# Which of the crystals that contain nitrogen has the wanted minimum direct gap

Among 10 crystals that contain nitrogen, I looked for one with a minimum direct gap of 3.72 eV, give or take 0.10 eV. Each candidate was calculated separately with LDA (VWN) in FLEUR MaX-R8.1. The crystal structures were relaxed beforehand with a different method, PBEsol. Known mean atomic mass for all candidates:

```
candidate	mean atomic mass (u)
Al2GaInN4 (P-42m)	36.82
GaAlN2 (P4/mmm)	31.18
Y2ScInN4 (R3m)	49.20
YAl5N6 (P2/m)	25.65
YScGaInN4 (P2/m)	46.80
ScAl2GaN4 (P-42m)	28.08
Si5GeN8 (I-4)	23.22
Ga3InN4 (P3m1)	47.50
AlN (zinc blende)	20.49
ScAl2GaN4 (R3m)	28.08
```

For crystals that contain nitrogen, earlier results suggest that those with a higher mean atomic mass mostly have a smaller minimum direct gap. That helps narrow down which candidate to try.

First up: YAl5N6, with a minimum direct gap of 1.83 eV. The value falls short, so the search moves to a lower mean atomic mass. AlN, with 20.49 u, comes out at 4.17 eV. The linear estimate from the last two results is a mean atomic mass of about 21.48 u. Si5GeN8 comes closest among those left, with 23.22 u, and gives 3.74 eV. This one meets the target of 3.72 eV, so the search ends here after three runs.